# Search for a target formation energy among crystals that contain niobium

A crystal with a formation energy of −1.92 eV/atom within 0.10 eV/atom is sought among 14 crystals that contain niobium. The calculations, performed one candidate at a time, employ MACE-MPA-0 in MACE.

For each candidate, the mean nearest-neighbour distance has been determined in earlier calculations. These values are collected below.

| candidate | structure | mean nearest-neighbour distance (Å) |
|---|---|---|
| HfTa2NbO8 | Imm2 | 2.037 |
| ZrTa3Nb2N3 | Cm | 2.172 |
| Ca2HfNbO6 | P4/mmm | 2.193 |
| Nb2PbAs2O9 | I4/mmm | 2.022 |
| Nb5Mo3 | P4/mmm | 2.784 |
| TiNb2Ru3 | P-3m1 | 2.704 |
| TiNbAlC | P-6m2 | 2.322 |
| Nb3Sn | Pm-3n | 2.748 |
| HfNb3O8 | Cmmm | 2.052 |
| NbRuN2 | P3m1 | 1.984 |
| NbCrMo | P3m1 | 2.660 |
| SrCaNb2O6 | I-42m | 2.150 |
| Ta2Nb3C5 | C2/m | 2.234 |
| Nb2V2WC5 | R-3m | 2.146 |

As earlier results for crystals that contain niobium show, candidates whose mean nearest-neighbour distance is larger usually have a formation energy that is higher as well. The search is steered by this trend. The first candidate is ZrTa3Nb2N3, with a calculated formation energy of −0.95 eV/atom. The value lies above the target. The next candidate, Nb2PbAs2O9, has a smaller mean nearest-neighbour distance of 2.022 Å and gives −1.90 eV/atom. Accordingly, this is the crystal in question, and the search ends here.